We want to find the pressure at which Ba2ZrSnO6 (Fm-3m) has a minimum direct gap of 4.333 eV, give or take 0.020 eV. To find it, we run PBEsol calculations in the unnamed plane-wave code. The available settings are limited to 0, 1.5, 3 and 4.5 GPa.

The first calculation is done at 0 GPa. It comes out at 4.210 eV.

The value from the first run, made at one end of the range of settings, is too low. The remaining candidates all lie on one side of it. Taking 3 GPa next, we get 4.428 eV.

A straight line through the last two runs reaches the target at about 1.7 GPa. The nearest setting available is 1.5 GPa, which gives 4.320 eV.

This is close enough to the target, and no further runs are needed.